**Matching the band gap to a target across crystals that contain hafnium**

One of 16 crystals that contain hafnium is wanted whose band gap is 0.82 eV within 0.20 eV. The band gap comes from TPSS runs in VASP 6.6.1, one crystal per run. Geometries come from an earlier relaxation with PBE. For all candidates, the mean atomic mass is known in advance:

| candidate | structure | mean atomic mass (u) |
|---|---|---|
| HfMoSe4 | P-4m2 | 98.39 |
| HfWC2 | R-3m | 96.59 |
| Sr2HfSnO6 | P4/m | 56.84 |
| Hf2GeN4 | Pm | 69.38 |
| Sr2HfSnO6 | C2/m | 56.84 |
| Zr3Hf2O10 | I4/mmm | 52.71 |
| HfIrMo2O8 | C2/m | 57.55 |
| HfZn2SnO6 | R3 | 52.40 |
| Zr3HfO8 | I-42m | 48.35 |
| Hf3W3BiSb | R3 | 177.22 |
| HfNiGe | P4/nmm | 103.27 |
| BaSrHf2O6 | P4/mmm | 67.79 |
| Hf4VCN4 | R3m | 83.29 |
| HfTi2VO8 | Cm | 37.76 |
| Hf2GeO6 | Immm | 58.40 |
| HfTiN2 | P-6m2 | 63.59 |

Earlier results for crystals that contain hafnium show that those with a higher mean atomic mass mostly have a smaller band gap. This guides the choice of candidates.

HfIrMo2O8 comes first and gives 0.00 eV. Too low, so next comes a crystal with a lower mean atomic mass: HfTi2VO8, at 37.76 u. It gives 0.76 eV. It meets the target 0.82 eV, and the search ends with this crystal.